In this exercise we ask at which pressure the lattice parameter c of GeSnTeS (P4/mmm) reaches 5.64 Å, within 0.01 Å. We answer it with vdW-DF-C09 calculations in SIESTA. Keep in mind that results can be obtained for 0, 2, 4 and 8 GPa only, so those are the settings we can check.

As a starting point we take 2 GPa, which gives 5.78 Å. So far the result is too high. Here it helps that pressure usually shortens the lattice parameters. Following that, we move to 8 GPa, which gives 5.64 Å. We are within the tolerance now, and the search stops.